Which of 13 crystals of space group Cmc2_1 has a band gap of 3.5 eV, within 0.2 eV? The band gap is determined for one candidate at a time with the unnamed code using PBEsol.

Previous calculations have established the volume per atom for each candidate, and the table that follows gathers these results.

| candidate | volume per atom (Å³) |
|---|---|
| B2O3 | 7.48 |
| LaTaO4 | 13.49 |
| GaAl3N4 | 10.69 |
| MoP2 | 14.36 |
| Y2AlN3 | 14.57 |
| ScAl2N3 | 11.47 |
| Ga2InN3 | 12.58 |
| AlHO2 | 7.92 |
| Al2O3 | 13.26 |
| Zn2SbN3 | 12.81 |
| W4Si7 | 14.26 |
| Bi2SiO5 | 13.84 |
| VZn2N3 | 11.33 |

Earlier results for crystals of space group Cmc2_1 show that those with a larger volume per atom mostly have a smaller band gap, and this trend guided the choice of candidates.

Beginning with ScAl2N3, one obtains a band gap of 2.9 eV.

Too low a result leads next to GaAl3N4, whose volume per atom of 10.69 Å³ is smaller, and the calculation gives 3.5 eV.

As this result meets the target within the tolerance, this crystal is the one being looked for, and the search was complete after two runs.